Goal: an electronic permittivity of 3.7, within 0.2, among 10 crystals that contain silicon. Candidates are calculated singly with PBEsol in VASP.

Table: minimum direct gap for each candidate, taken from earlier calculations.

| candidate | minimum direct gap (eV) |
|---|---|
| Si3SnO8 (C2/m) | 3.3 |
| ZrSi5N8 (R-3m) | 1.5 |
| CaSiF6 (Fm-3m) | 7.5 |
| CaCu2SiSeS3 (Cm) | 1.7 |
| HfSi4GeN8 (F-43m) | 3.2 |
| TiPtSi (half-Heusler) | 1.7 |
| Mg2SiGeN4 (Pc) | 3.6 |
| Hf3SiO8 (P-4m2) | 1.9 |
| Al2Si2O7 (Fd-3m) | 4.2 |
| ZrSiO4 (Pmc2_1) | 4.9 |

Guide for the search: in earlier results for crystals that contain silicon, a larger minimum direct gap mostly came with a lower electronic permittivity.

Starting with HfSi4GeN8, the electronic permittivity comes out as 6.4.

Too high, so we move to a larger minimum direct gap. For ZrSiO4, with 4.9 eV, the result is 2.9.

From a straight line through the two latest results, the target lies at a minimum direct gap of roughly 4.5 eV. We take Al2Si2O7, with 4.2 eV, and obtain 3.6.

The match is within the tolerance, so the search over crystals is complete.